I look among 8 crystals of two elements for one with a Young's modulus of 421.3 GPa, to within 10.0 GPa. Each candidate is calculated in turn with AM05 in SIESTA. From earlier calculations I already have the formation energy of each candidate:

```
candidate           formation energy (eV/atom)
SnTe (rock salt)                        −0.296
YAs (rock salt)                         −1.617
HfN (rock salt)                         −2.056
YSb (rock salt)                         −1.206
NbP (P6_3/mmc)                          −0.577
NaPb3 (Cu3Au type)                      −0.127
NbP (I4_1md)                            −1.112
NaCd (CsCl type)                         0.018
```

Earlier results for crystals of two elements show that those with a higher formation energy mostly have a lower Young's modulus. I use this to choose the next candidate.

Run 1 is YSb, giving 97.4 GPa.

Too low. I switch to a lower formation energy, choosing HfN at −2.056 eV/atom: 420.9 GPa.

The search ends with HfN at 420.9 GPa, in two runs.